**The volume per atom of AlGa2As3 (P3m1) and the biaxial strain in the (0001) plane needed to reach a given value**

Our aim is to find the biaxial strain in the (0001) plane at which AlGa2As3 (P3m1) has a volume per atom of 22.04 Å³, within 0.08 Å³. To this end we carry out a series of r2SCAN+rVV10 calculations in VASP. In answering this, we are restricted to the settings at which a run can be made, namely -1.5, 0, +1.5 and +3 %.

We begin at 0 %, where the calculation yields 22.61 Å³. We know that stretching a crystal usually gives it more volume. With the current value too high, this points us toward -1.5 %, and the run there gives 22.09 Å³. This meets the target of 22.04 Å³ within the tolerance, which brings the search to an end.